# Finding the strain along [010] under uniaxial stress that gives In4SbP3 (Amm2) the volume per atom I want

To find the strain along [010] under uniaxial stress at which In4SbP3 (Amm2) has a volume per atom of 29.129 Å³ (within 0.020 Å³), I ran a series of PBE calculations with VASP. The calculations can only be done at -1.2, 0, +1.2 and +2.4 %, not at values in between.

The search begins at -1.2 %, which gives 28.663 Å³. The value so far is too low, and since stretching a crystal usually gives it more volume, the next setting to try is 0 %, which gives 28.826 Å³. A straight line through the last two runs reaches the target at about +2.2 %. The nearest available setting is +2.4 %, which gives 29.136 Å³. That meets the target within the tolerance, so we can stop here.